# Search over pressure for a target lattice parameter a of LiScF4 (R-3m)

The question addressed is at which pressure the lattice parameter a of LiScF4 (R-3m) reaches 3.672 Å, within 0.004 Å. This is answered by PBE calculations in VASP. Only the settings 0, 2.5, 5 and 7.5 GPa are available for the runs.

A first run was made at 0 GPa, giving 3.723 Å. The value obtained so far is too high. Since pressure usually shortens the lattice parameters, the next run is made with 2.5 GPa, which gives 3.695 Å. Drawing a straight line through the last two results gives about 4.6 GPa for the target. At 5 GPa, the nearest setting available, 3.671 Å was found. This agrees with the target of 3.672 Å within the tolerance. The search is therefore completed, after three runs.